# Band gap across a set of crystals that contain tellurium

The aim is to find, among 9 crystals that contain tellurium, one with a band gap of 1.22 eV within 0.02 eV. Candidates are calculated one after the other with B3PW91 in PySCF 2.15.1. The structures used here had been relaxed with rev-vdW-DF2 in a previous step.

The following table lists the mean atomic mass of each candidate, which is already available.

| candidate | structure | mean atomic mass (u) |
|---|---|---|
| Ge2Sn2TeS3 | Pm | 76 |
| MoTe2 | P6_3/mmc | 117 |
| Ge2Sn2TeSe2S | Pm | 88 |
| NbAlTe4 | I222 | 105 |
| Ge2Sn2TeSe3 | Pm | 93 |
| WTe2 | P6_3/mmc | 146 |
| Ge4TeSe2S | Pm | 76 |
| Ge2TeSe | Pmc2_1 | 88 |
| Ge2Sn2TeSeS2 | Pm | 82 |

For crystals that contain tellurium, earlier results indicate that the band gap is mostly larger where the mean atomic mass is higher. The choice of candidates follows this. The first candidate is MoTe2, with a band gap of 1.61 eV. This lies above the target. With its lower mean atomic mass of 76 u, Ge2Sn2TeS3 is calculated next and gives 1.23 eV. This crystal satisfies the tolerance and is the one looked for, and the search concludes after two runs.